I used HSE06@PBE in GPAW to find which of 10 crystals of space group Immm reaches a minimum direct gap of 4.4 eV. The tolerance was 0.1 eV, and each run covered one candidate. I took structures that had already been relaxed with PBEsol.

The candidates and their known mean atomic mass:

```
candidate  mean atomic mass (u)
Li2PdO2                    30.5
MgZn2O3                    33.8
NaLi2F3                    15.6
Ge3SnO8                    38.7
Pb5SeS4                   124.3
Mg3Zn2S5                   36.4
AlGa2N3                    34.7
Hf2GeSnO8                  56.4
Si3SnO8                    27.6
HfSi2SnO8                  40.1
```

I went by a trend seen in earlier results for crystals of space group Immm. Those with a higher mean atomic mass mostly have a smaller minimum direct gap. The first candidate is Pb5SeS4. Its minimum direct gap comes out as 0.6 eV. This falls short. HfSi2SnO8 has a lower mean atomic mass, 40.1 u, so I tried it next. It gives 4.5 eV. That matches the target of 4.4 eV. The search ends with this crystal, after two runs.